## Matching a wanted volume per atom among crystals of three elements

The task is to find, among 10 crystals of three elements, a crystal whose volume per atom is 24.92 Å³ to within 0.70 Å³. Each candidate is calculated in turn with SCAN, using GPAW 26.7.0. For each candidate we already know the mean atomic mass, as listed below.

```
candidate,mean atomic mass (u)
Na3ScF6 (Fm-3m),23
AlCuO2 (P6_3/mmc),31
LuZrHf2 (Pmm2),156
RbNaSe (half-Heusler),62
KNaSe (half-Heusler),47
ZnCd3Te4 (P-43m),114
SrMg2As2 (P-3m1),57
KNa2As (Heusler),40
Cd3TeSe2 (I-4m2),104
K3TeF (Pm-3m),53
```

Earlier results for crystals of three elements show that those with a higher mean atomic mass mostly have a larger volume per atom, and we use this to guide the choice of candidates.

As a first candidate we take ZnCd3Te4, which gives 32.72 Å³. Too high. A crystal with a lower mean atomic mass should bring us closer, so we try SrMg2As2 with 57 u, which gives 24.99 Å³. With this result the search is over, because this crystal is the one being sought.